At which biaxial strain in the (001) plane does the strain normal to the plane of MgZn7O8 (C2/m) reach -0.929 %, within 0.100 %? Calculations with PBEsol in VASP 6.6.1 answer this question. At present, runs can be set up at -1, -0.5, +0.5 and +1 % only.

At +0.5 %, the first run gives -0.498 %.

So far the value is too high. Since a crystal that is stretched in a plane usually gets thinner across it, the next setting lies on the side that corrects this, and +1 % gives -0.977 %.

This lies within the tolerance, and the search ends here.

By interpolation, the value of exactly -0.929 % corresponds to about +0.950 %.